Finding the biaxial strain in the (100) plane that gives W2SeS3 (Cm) a target effective hole mass

This search looks for the biaxial strain in the (100) plane at which W2SeS3 (Cm) reaches an effective hole mass of 0.69 mₑ, within 0.01 mₑ. I ran the calculations with rev-vdW-DF2 in VASP. My runs are restricted to a fixed set of settings, namely -1.2, 0, +1.2 and +2.4 %.

I began with a run at 0 %, which gave 0.75 mₑ. With the value too high and only one run done, I chose -1.2 % as a probe. It gave 0.82 mₑ. A straight line through the last two runs reaches the target at about +1.0 %. The nearest available setting is +1.2 %, which gave 0.69 mₑ. The result lies within the tolerance of the target, so no further runs are needed.